The aim is to find the share of In replaced by Al that brings the lattice parameter a of InSb (zinc blende) to 6.33 Å with a tolerance of 0.02 Å. Calculations are carried out at the LDA level in GPAW 26.7.0. The search is restricted to the discrete settings 0, 25, 50, 75 and 100 %.

The search begins at 0 %, where the value is 6.43 Å. With the extreme setting yielding an excessive value in the first run, the remaining candidates all lie on a single side. The subsequent calculation at 25 % returns 6.34 Å. The target is reproduced within the tolerance, and the search terminates at this point.